## Searching crystals of space group P1 for a given minimum direct gap

There are 13 crystals of space group P1 to choose from, and the goal is a minimum direct gap of 0.6 eV within 0.1 eV. Candidates are calculated in turn with PBEsol in Quantum ESPRESSO 7.5.

The formation energy of each candidate is already known from earlier calculations:

| candidate | formation energy (eV/atom) |
|---|---|
| Al12BiSb2As3P6 | −0.35 |
| La2YScBe4O10 | −3.16 |
| La3Y3TaNbO14 | −3.46 |
| La3Y3TaNbSe14 | −1.48 |
| K2Li8TaNbO10 | −2.31 |
| La3Y3TaNbS14 | −1.76 |
| TiSi2GeN4O2 | −1.49 |
| Cd4Si2GeSnN8 | −0.31 |
| Al3Ga4As7 | −0.36 |
| NaLiLa2Ti4O12 | −3.15 |
| K2Li8NbVO10 | −2.22 |
| Mg3ZnSi4P8 | −0.38 |
| Li4H4SeSO10 | −1.56 |

In earlier results for crystals of space group P1, the formation energy and the minimum direct gap mostly move in opposite directions. A higher formation energy therefore points to a smaller minimum direct gap, and that guides the choice.

1. The first candidate is Mg3ZnSi4P8, with a minimum direct gap of 1.5 eV.
2. The last result lies above the target. Going to a higher formation energy, the choice is Al12BiSb2As3P6 with −0.35 eV/atom, giving 0.6 eV.

That is within the tolerance, so this crystal is the one being looked for.